**Finding the pressure that gives ZrHf3O8 (Cmmm) the wanted minimum direct gap**

This search concerns ZrHf3O8 (Cmmm). We want the pressure at which its minimum direct gap is 6.234 eV, within 0.007 eV. All runs use PBE0@PBE in GPAW 26.7.0. The crystal structures were relaxed beforehand with another method, r2SCAN. Pick the setting from this list: 0, 5, 10 and 15 GPa. Other values cannot be run.

First we calculate at 0 GPa. This gives 6.134 eV. The first run used the setting at one end of the range, and its value is too low. Only settings on one side are left. The next run uses 10 GPa. It gives 6.231 eV. That meets the target of 6.234 eV. No more runs are needed.